### A worked example: share of Ga replaced by In and the lattice parameter a of Sc3Al3Ga5BN12 (P31m)

Our question: at what share of Ga replaced by In does the lattice parameter a of Sc3Al3Ga5BN12 (P31m) reach 5.734 Å, within 0.010 Å? We answer it with r2SCAN calculations in VASP 6.6.1. Keep in mind that we cannot pick any setting we like. Runs exist for 0, 40, 60, 80 and 100 % and nothing else.

First try: 100 %. This gives 5.794 Å. We started at the extreme setting. The value was too high. So we can only move in one direction, and 80 % comes next. It gives 5.740 Å. That meets the tolerance. No further runs are needed.